The question was at which biaxial strain in the (001) plane the density of states near the Fermi level of Sr2RhS2O2 (Imm2) comes to 0.518 states/eV per atom, within 0.008 states/eV per atom. I answered it by calculations with PBE in VASP 6.6.1. Only the settings 0, +1, +2 and +3 % can be run, and no values in between.

I began at 0 %, which gave 0.457 states/eV per atom. +2 % was tried next, because the first run, made at the end of the range of settings, gave a value that was too low and left candidates on one side only. It gave 0.532 states/eV per atom. The target therefore lies between the results at 0 % and +2 %, so the next run was at +1 %, between the two. It gave 0.494 states/eV per atom. No setting meets the requirement. The target of 0.518 states/eV per atom lies between the results for +1 % and +2 %, which are neighbouring settings, but neither result is within the tolerance. The closer of the two is +2 %, with 0.532 states/eV per atom. A straight line between the two results reaches 0.518 states/eV per atom at about +1.6 %.